The question is this. At which pressure does the lattice parameter a of Hf3Nb3Al2C4 (P3m1) reach 3.1918 Å, within 0.0020 Å? Calculations with PBEsol in VASP will answer it. The choice of setting is limited. A run can be made at 0, 2, 4, 6 and 8 GPa only.

At 0 GPa, the starting point, the value is 3.1965 Å. So far the result is too high. It is known that pressure usually shortens the lattice parameters. The search therefore moves to 2 GPa. The value there is 3.1859 Å. Neither 0 GPa nor 2 GPa gives a result within the tolerance, although the target of 3.1918 Å lies between them. No other setting lies in between. The closest result is 3.1965 Å, from 0 GPa. A straight line between the two points meets the target near 0.9 GPa.